Finding the pressure that gives LiSbS2 (Pmmm) the wanted lattice parameter b

Goal: find the pressure at which LiSbS2 (Pmmm) has a lattice parameter b of 3.7191 Å, give or take 0.0100 Å. Method: PET-OMat-S in UPET 0.3.1. For this check, the available settings are 0, 2, 4 and 8 GPa, so the answer has to come from one of those.

Starting point 4 GPa, result 3.6304 Å. Pressure usually shortens the lattice parameters. Given that the value is too low, 0 GPa is the sensible next setting, and it gives 3.7596 Å. Drawing a straight line through the last two results puts the target near 1.3 GPa. I ran the nearest setting, 2 GPa, and got 3.6920 Å. Between 0 GPa and 2 GPa there is no other setting, and the target of 3.7191 Å sits between their results. Neither is within the tolerance. The nearer one is 2 GPa, giving 3.6920 Å. Drawing a straight line between the two gives about 1.2 GPa for the target.